Among 8 crystals of space group P-3m1, I searched for one with a Young's modulus of 148.14 GPa, to within 5.00 GPa, calculating candidates one by one with PBE in VASP 6.6.1. Earlier calculations give the following volume per atom for the candidates:

```
candidate  volume per atom (Å³)
CeCuSnH                  17.921
Cs2SnF6                  20.697
CsTlCl2                  39.217
ScAlInN3                 10.997
In2O3                    12.996
LaYGa2O6                 13.588
CsTlBr2                  44.303
CsTlI2                   52.492
```

I rely on a trend seen in earlier results for crystals of space group P-3m1: those with a larger volume per atom mostly have a lower Young's modulus. The first candidate is Cs2SnF6, and its Young's modulus comes out as 21.14 GPa. The result is too low. Next is ScAlInN3, whose volume per atom is smaller at 10.997 Å³, and it gives 307.29 GPa. Drawing a straight line through the two most recent results, the target corresponds to a volume per atom of roughly 16.392 Å³. Of the candidates left, CeCuSnH (17.921 Å³) is nearest, and its result is 115.72 GPa. The last two results define a straight line that reaches the target at a volume per atom of about 16.749 Å³. Of the candidates not yet calculated, LaYGa2O6 (13.588 Å³) is closest, and its result is 150.49 GPa. The result is close enough to 148.14 GPa, which makes this the crystal I was after.